### Finding a target minimum direct gap among crystals of space group I4/m

I am searching 14 crystals of space group I4/m for a minimum direct gap of 4.8 eV, within 0.1 eV, calculating one candidate at a time with HSE06@PBE in GPAW 26.7.0. Before these runs, the structures were relaxed with PBEsol. Known beforehand for all candidates: the mean atomic mass, as follows.

<table>
<tr><th>candidate</th><th>mean atomic mass (u)</th></tr>
<tr><td>Mg2ZrHfO6</td><td>41</td></tr>
<tr><td>Ca2TaGaO6</td><td>43</td></tr>
<tr><td>HfPbO3</td><td>87</td></tr>
<tr><td>Sr2TaInO6</td><td>57</td></tr>
<tr><td>Sr2YTaO6</td><td>54</td></tr>
<tr><td>Mg2HfSnO6</td><td>44</td></tr>
<tr><td>Sr2ZrHfO6</td><td>54</td></tr>
<tr><td>Ba2CaWS6</td><td>69</td></tr>
<tr><td>HfGeO3</td><td>60</td></tr>
<tr><td>Ba2CaWO6</td><td>59</td></tr>
<tr><td>Ca2ZnMoO6</td><td>34</td></tr>
<tr><td>Sr2NbBiO6</td><td>57</td></tr>
<tr><td>HfSnO3</td><td>69</td></tr>
<tr><td>Ca2ZrHfO6</td><td>45</td></tr>
</table>

I go by a trend among crystals of space group I4/m: a higher mean atomic mass usually comes with a smaller minimum direct gap.

Candidate 1 is Ca2ZrHfO6. Result: 5.9 eV.

The result is above the target, so I picked Sr2YTaO6, with a higher mean atomic mass of 54 u. Result: 5.8 eV.

Too high. I moved to HfGeO3, whose mean atomic mass is higher (60 u), and got 3.0 eV.

Below target. Next candidate: Sr2TaInO6, mean atomic mass 57 u, which is lower. It gives 6.1 eV.

Above target. Next candidate: Ba2CaWO6, mean atomic mass 59 u, which is higher. It gives 4.8 eV.

Good enough: this crystal meets the target, and it took five runs.